### Finding a crystal of the required lattice thermal conductivity at 300 K among crystals of four elements

The question is which of 12 crystals of four elements has a lattice thermal conductivity at 300 K of 11.2 W/(m K), to within 1.0 W/(m K). The lattice thermal conductivity at 300 K is calculated for one candidate at a time with PET-OMat-S in UPET 0.3.1.

For each candidate, the Debye temperature from previous calculations is listed below.

```
candidate           elastic Debye temperature (K)
Cd3HgTe2Se2 (P3m1)                            159
GaIn4Sb2P3 (Imm2)                             247
NaLi2LaSb2 (P-3m1)                            283
AlGa2SbP2 (I-4m2)                             348
Ga2In2Sb3As (Pmm2)                            216
Ga7Sb2As2P3 (R3m)                             313
AlGa2As2P (P3m1)                              365
AlGaBAs3 (P3m1)                               385
LiSnBO4 (I-4)                                 465
Al3BAsP3 (Pmm2)                               526
Zn2CdSeS2 (I-4m2)                             276
Al3GaIn2N6 (P3m1)                             588
```

Earlier results for crystals of four elements show that those with a higher Debye temperature mostly have a higher lattice thermal conductivity at 300 K, which guides the choice here.

A first run on GaIn4Sb2P3 returns a lattice thermal conductivity at 300 K of 7.9 W/(m K).

The value falls short, so we pick Zn2CdSeS2, with a higher Debye temperature of 276 K. Result: 11.8 W/(m K).

This crystal is the one sought, and the search ends.